Which of 13 crystals of space group R3 has an elastic constant C44 of 76.68 GPa, within 3.00 GPa? The elastic constant C44 is calculated with MACE-MPA-0+D3(BJ) in MACE 0.3.16, one candidate at a time. For each candidate the mean nearest-neighbour distance is already known from earlier calculations:

\begin{tabular}{lr}
\hline
candidate & mean nearest-neighbour distance (Å) \\
\hline
LaSc2GaO6 & 2.053 \\
HfCdCl6 & 2.484 \\
HfZnCdGeO6 & 1.974 \\
GaBi3O6 & 2.129 \\
Mg2TiSnO6 & 1.982 \\
ScGa5N6 & 1.952 \\
Ga5BN6 & 1.785 \\
Hf3Si3N8 & 1.793 \\
CsCdAs3O6 & 1.930 \\
RbLiNb2O6 & 2.011 \\
MgZnSn2O6 & 2.047 \\
Zn2SiSnO6 & 1.886 \\
LuScAl2O6 & 1.925 \\
\hline
\end{tabular}

In crystals of space group R3, as earlier results show, the elastic constant C44 is mostly lower where the mean nearest-neighbour distance is larger. This points to which candidate to take. Our first choice is HfCdCl6, and its elastic constant C44 is 5.22 GPa. To bring the value up, we pick a crystal whose mean nearest-neighbour distance is smaller: GaBi3O6, at 2.129 Å. The result is 23.28 GPa. The result is below the target. We therefore turn to a crystal with a smaller mean nearest-neighbour distance, namely Zn2SiSnO6 (1.886 Å), and obtain 14.53 GPa. This runs against the rule of thumb: Zn2SiSnO6 takes us further from the target. Other factors besides the mean nearest-neighbour distance play a part, so the search goes on. Since the value is too low, we choose Ga5BN6, whose mean nearest-neighbour distance is smaller, at 1.785 Å. Its result is 83.54 GPa. From a straight line through the two latest results, we expect the target near a mean nearest-neighbour distance of 1.795 Å. The nearest remaining candidate is Hf3Si3N8, with 1.793 Å, which gives 76.25 GPa. This is the crystal we were looking for, so the search ends here.